## Adjusting the biaxial strain in the (100) plane to reach a set mean nearest-neighbour distance in Zr4Hf2C3N3 (C2/m)

Using PET-OMAD-S in UPET 0.3.1, we determined the biaxial strain in the (100) plane required for the mean nearest-neighbour distance of Zr4Hf2C3N3 (C2/m) to equal 2.277 Å within 0.002 Å. Runs are available at -2.4, -1.2, 0, +1.2 and +2.4 % and at no other settings.

The first calculation, at 0 %, gave 2.270 Å. The next setting, +1.2 %, was selected on physical grounds: the value so far was too low, and stretching a crystal usually moves its atoms apart. This run gave 2.278 Å.

With this value inside the tolerance, the search was concluded. By interpolation, the precise value of 2.277 Å corresponds to about +1.05 %.